## Search over uniaxial strain along z for a target shortest interatomic distance of Mo (bcc)

This section finds the uniaxial strain along z giving Mo (bcc) a shortest interatomic distance of 2.694 Å, within 0.003 Å, using PBEsol calculations in the unnamed plane-wave code. Runs exist for -3, -2, -1, -0.5, 0, +0.5, +1.5, +2, +2.5 and +3 % only. Other settings are not covered.

The search starts at 0 %, which gives 2.710 Å. Value so far: too high. Physically, stretching a crystal usually moves its atoms apart. The search therefore moves to -1 %, with the result 2.702 Å. From the last two points, a straight line predicts the target at about -2.00 %. Running at -2 %, the nearest available value, gives 2.693 Å. This value meets the target within the tolerance, and the search is finished after three runs.